The question here is at which pressure the mean nearest-neighbour distance of TiRuBi2O6 (R-3m) reaches 2.0432 Å, within 0.0006 Å, and calculations with PBEsol in GPAW are used to answer it. The search is confined to the settings 0, 1.5, 3, 4.5 and 6 GPa, since these are the only ones at which a run can be made.

At 0 GPa, the starting point, the result is 2.0528 Å.

It is known that pressure usually brings the atoms closer together. With the current value too high, this fixes the side on which the search must continue, and the run with 3 GPa returned 2.0464 Å.

Taking the last two results as lying on a straight line gives an estimate of about 4.5 GPa for the target. The closest setting available is 4.5 GPa, where the calculation gives 2.0435 Å.

The value is within the tolerance, so the search stops at this point.